The question is which of 11 crystals of two elements has a Drude plasma energy of 6.1 eV, within 0.2 eV. The Drude plasma energy is calculated for one candidate at a time with LAK in VASP. Earlier calculations provide the volume per atom for all candidates. These values are collected below.

| candidate | volume per atom (Å³) |
|---|---|
| VMo (CsCl type) | 14.94 |
| TiH2 (fluorite) | 7.32 |
| AlCu (CsCl type) | 13.30 |
| TiAl (P4/mmm) | 16.45 |
| LiBi (P4/mmm) | 25.65 |
| TiH2 (I4/mmm) | 7.29 |
| AlCo (CsCl type) | 11.55 |
| IrRu (WC type) | 14.33 |
| LiAs (P4/mmm) | 16.38 |
| MoC (WC type) | 10.59 |
| VRe (CsCl type) | 14.21 |

The selection relies on a trend found earlier for crystals of two elements: a larger volume per atom mostly accompanies a higher Drude plasma energy. For TiH2 (fluorite), the first candidate, the calculation gives 2.9 eV. Too low a result calls for a larger volume per atom. The candidate VRe, at 14.21 Å³, gives 4.7 eV. Being below the target, the result points to a crystal with a larger volume per atom. For TiAl, with 16.45 Å³, the calculation gives 5.0 eV. The last two results, connected by a straight line, point to a volume per atom of about 24.66 Å³. The next candidate is therefore LiBi, whose volume per atom of 25.65 Å³ is closest. Its result is 8.3 eV. No match was found. The volume per atom of the wanted crystal should fall between 16.45 Å³ and 25.65 Å³, judging by the results so far and the guiding rule, and no candidate left untried lies in that interval. Among the crystals computed in four runs, TiAl came closest, with 5.0 eV.